The effective electron mass across crystals that contain gallium: locating a target value

We search 10 crystals that contain gallium for one with an effective electron mass of 0.228 mₑ within 0.010 mₑ, calculating effective electron mass with LDA in VASP for one candidate at a time. Geometries were taken from a preceding r2SCAN relaxation. Earlier calculations give the band gap of each candidate:

```
candidate   structure  band gap (eV)
ZnGa2SnN4       I-42m            0.7
ScGaSiGeO7         P1            3.9
AlGa4As5          R3m            0.5
YGaIn2N4           Pm            0.6
ScGaCu2O4        Imm2            1.4
CaGaAsO        P6_3mc            1.5
GaInCdS4         Ama2            1.1
Ga3InCd2S8         C2            0.9
Al3Ga2InP6       P3m1            1.0
GaIn3Cd2S8         C2            0.8
```

Among crystals that contain gallium, previous calculations indicate that those with a larger band gap mostly have a larger effective electron mass, which is used to select the next candidate.

Initial candidate: AlGa4As5, with 0.031 mₑ. The value falls short of the target. CaGaAsO, whose band gap is larger at 1.5 eV, is calculated next. It gives 0.123 mₑ. The last value lies below the target. Moving to a larger band gap, ScGaSiGeO7 (3.9 eV) is calculated, and 0.457 mₑ is obtained. The search ends without a match. Based on the results so far and the rule guiding the search, the sought crystal should have a band gap between 1.5 eV and 3.9 eV, but none of the untried candidates falls in this range. The closest result is that of CaGaAsO, with 0.123 mₑ.